Looking for a target gap between filled and empty levels among rhenium-doped crystals

The question here is which of 14 rhenium-doped crystals has a gap between filled and empty levels of 0.34 eV, within 0.05 eV. We calculate the gap between filled and empty levels for one candidate at a time with r2SCAN in the unnamed plane-wave code.

From previous calculations, we already know the distance to the site's neighbours of every candidate. They are listed below.

```
candidate,crystal structure,defect,mean distance to neighbours (Å)
CdS,zinc blende,"Re-doped, cell of 32 atoms",2.2857
SnS2,Fd-3m,"Re-doped, cell of 24 atoms",2.4289
SnS,Pnma,"Re-doped, cell of 32 atoms",2.3726
LaNbO4,I4_1/a,"Re-doped, cell of 48 atoms",1.8534
RuSi,P2_13,"Re-doped, cell of 32 atoms",2.7027
TaNO,C2/m,"Re-doped, cell of 36 atoms",2.0176
Cu2ZnSnSe4,I-4,"Re-doped, cell of 40 atoms",2.3944
SiO2,P3_221,"Re-doped, cell of 27 atoms",1.8756
SrTiO3,I4/mcm,"Re-doped, cell of 40 atoms",1.9783
BaSi2,Pnma,"Re-doped, cell of 24 atoms",2.5552
Ta3N5,Cmcm,"Re-doped, cell of 48 atoms",2.0724
GaP,zinc blende,"Re-doped, cell of 32 atoms",2.2925
SiC,P6_3mc,"Re-doped, cell of 32 atoms",1.9965
TaInO4,P2/c,"Re-doped, cell of 24 atoms",1.9743
```

Earlier results for rhenium-doped crystals show that those with a larger distance to the site's neighbours mostly have a smaller gap between filled and empty levels. We use that to pick the next candidate.

Starting with Re-doped CdS, we get 0.00 eV.

That is too low, so we pick a crystal with a smaller distance to the site's neighbours next: Re-doped Ta3N5, whose distance to the site's neighbours is 2.0724 Å. It gives 0.37 eV.

This crystal meets the target of 0.34 eV within the tolerance, and the search ends.